We screen 9 crystals that contain oxygen for a mean nearest-neighbour distance of 2.38 Å, within 0.02 Å, calculating one candidate after another with r2SCAN+rVV10 in VASP. The mean atomic mass of each candidate is already known:

| candidate | mean atomic mass (u) |
|---|---|
| BiFeO3 (R3c) | 63 |
| MgCdSn2O4 (P4mm) | 55 |
| La2MgO4 (I4/mmm) | 52 |
| WSnO5 (I4mm) | 55 |
| SrPbO2 (Pmc2_1) | 82 |
| PbTiO3 (P4mm) | 61 |
| MgTiO3 (P4mm) | 24 |
| FeO4 (C2/c) | 24 |
| La3InO (Pm-3m) | 110 |

The choice is guided by earlier results for crystals that contain oxygen: where the mean atomic mass is higher, the mean nearest-neighbour distance is mostly larger as well. FeO4 comes first and gives 1.59 Å. Too low, so we move to a higher mean atomic mass: SrPbO2, with 82 u, gives 2.39 Å. With the target of 2.38 Å met within tolerance, this crystal ends the search. In total, two runs were made.